### Tuning the mean nearest-neighbour distance of Ge11Sn5 (Pm) by share of Sn replaced by Si

The share of Sn replaced by Si giving Ge11Sn5 (Pm) a mean nearest-neighbour distance of 2.424 Å (within 0.004 Å) is sought. Each run uses LDA in CP2K. Runs are available only at 0, 40, 60, 80 and 100 %.

Initial setting 100 %, result 2.374 Å.
Result of the first run is below the target. That run already sat at the limit of the range, so the search can only move one way. 60 % gives 2.417 Å.
Continue further, to 40 %: 2.435 Å.
Result: no setting qualifies. Closest is 60 % with 2.417 Å. The target of 2.424 Å lies between the values for 40 % and 60 %, two neighbouring settings, and interpolating linearly between them places it at about 52 %.

Table of runs, in the sequence in which they were carried out:

| share replaced (%) | mean nearest-neighbour distance (Å) |
|---|---|
| 100 | 2.374 |
| 60 | 2.417 |
| 40 | 2.435 |